Search over pressure for a set lattice parameter a of H4CSN2 (Pnma)

Target: a lattice parameter a of 6.53 Å for H4CSN2 (Pnma), within 0.05 Å. To get there, the pressure is changed and each run is calculated in UPET with PET-OMat-S+D3(BJ). Calculations are limited to 0, 2, 4, 6 and 8 GPa.

Starting at 0 GPa, the calculation gives 7.49 Å. Pressure usually shortens the lattice parameters. With the value too high, that points to 4 GPa as the next setting. Result: 6.72 Å. Moving further in the same direction, to 8 GPa, gives 6.43 Å. A straight line through the last two runs reaches the target at about 6.6 GPa. The nearest available setting is 6 GPa, which gives 6.56 Å. Result accepted: 6 GPa gives 6.56 Å, close enough to 6.53 Å, after four runs.

In the order they were carried out, the runs were as follows.

```
pressure (GPa)  a (Å)
0                7.49
4                6.72
8                6.43
6                6.56
```